On the share of Te replaced by S at which Al2TeSe (single layer) attains a set mean nearest-neighbour distance

Target: a mean nearest-neighbour distance of 2.550 Å for Al2TeSe (single layer), within 0.008 Å, reached by adjusting the share of Te replaced by S. Each run is a PET-MAD-S 1.6+D3(BJ) calculation in UPET. Runs can be performed at the following settings only: 0, 33.3, 66.7 and 100 %.

At 33.3 %, the first result is 2.445 Å. The value is too low, and the direction to go is not yet clear. A second run at 66.7 % gives 2.412 Å.

Wrong direction. The next run is made at 0 %, on the opposite side, and gives 2.546 Å. With this, the target of 2.550 Å is matched within the tolerance. The search ends here.